Goal: find the share of Zn replaced by Cd at which the formation energy of BaZnSeO (Pm) equals -1.527 eV/atom to within 0.006 eV/atom. Method: PBE calculations in the unnamed code. For this question, the set of allowed settings is fixed: 0, 25, 50, 75 and 100 %.

At 0 %, the first run gives -1.655 eV/atom. The result of the first run, made at the edge of the range of settings, was below the target. This leaves settings on one side only. Of these, 50 % is run next, with the result -1.581 eV/atom. A straight line through the last two runs reaches the target at about 86 %. The nearest available setting is 75 %, and it gives -1.555 eV/atom. The direction was right, but the step was too small. A run at 100 %, further in the same direction, gives -1.526 eV/atom. The result meets the target of -1.527 eV/atom within the tolerance. The search stops here.